For Zn3CdTe2S2 (Cmm2), the biaxial strain in the (010) plane is sought at which the density equals 5.319 g/cm³ to within 0.010 g/cm³. The runs use r2SCAN in GPAW. Calculations can be done at -2, -1, 0, +1 and +2 % and at no other setting.

The search begins at 0 %, with a result of 5.190 g/cm³. It is known that stretching a crystal usually lowers its density. With the current value too low, the search continues at -2 %, which yields 5.319 g/cm³. With this value the target of 5.319 g/cm³ is met, and no further run is needed.